We're looking among 9 crystals of four elements for one with a band gap of 3.29 eV, give or take 0.02 eV. Each candidate is calculated with TASK in GPAW 26.7.0, one after the other. We took the structures as relaxed with PBEsol and then ran the calculations on them.

The mean atomic mass of every candidate is known in advance, so here it is.

```
candidate   structure  mean atomic mass (u)
Ca2ZrTiO6       Fm-3m                 31.52
KLiZnTe2        I-4m2                 73.32
Sr2ZrPbO6       Fm-3m                 56.97
Zr2SiGeO8         I-4                 34.26
Hf2SnPbO6      P4/mmm                 77.89
Pb6Te2SeS3       P3m1                139.46
Sr2ZrTiO6       Fm-3m                 41.03
Ba2ZrTiO6       Fm-3m                 50.97
MgCdSeS          P3m1                 61.94
```

Among crystals of four elements, a higher mean atomic mass has mostly gone with a smaller band gap in earlier results, so we can use the mean atomic mass as a guide.

1. We start with Ca2ZrTiO6, and its band gap comes out at 3.52 eV.
2. Since that's too high, we look for a higher mean atomic mass. For Zr2SiGeO8 the mean atomic mass is 34.26 u, and the result is 5.42 eV.
3. The rule of thumb doesn't hold for Zr2SiGeO8: the result got further from the target, so other things matter besides the mean atomic mass. We're over the target, so the next candidate should have a higher mean atomic mass. Hf2SnPbO6 has 77.89 u, and it comes out at 3.29 eV.

With 3.29 eV, Hf2SnPbO6 is within the tolerance, and we can stop after three runs.